At what pressure does CoCuAg (Imm2) have a volume per atom of 12.821 Å³, within 0.040 Å³? Calculations with PET-OMat-S in UPET answer this. Calculations are available only at the following settings: 0, 3, 6 and 9 GPa.

Starting at 6 GPa yields 13.058 Å³. Given that pressure lowers the volume per atom, and that the present result is too high, the search continues with 9 GPa. The value there is 12.819 Å³. That result meets the target of 12.821 Å³ within the tolerance, so no further runs are needed. For exactly 12.821 Å³, interpolating between runs gives a setting of about 8.97 GPa.